We want the biaxial strain in the (100) plane at which Ta3V2CrC6 (C2/m) has a density of 10.458 g/cm³, give or take 0.020 g/cm³. I used PET-OMat-S in UPET 0.3.1 to find it. Any run would have to use one of 0, +0.8, +1.6 and +2.4 %.

The first run, at +1.6 %, gives 10.241 g/cm³. The current value is too low. The relevant fact here is that stretching a crystal usually lowers its density. Following it, the next setting is +0.8 %. That run gives 10.354 g/cm³. A linear estimate through the last two runs points to about +0.06 %. 0 % is the nearest setting available, and it gives 10.470 g/cm³. That result meets the target within the tolerance. No further runs are needed.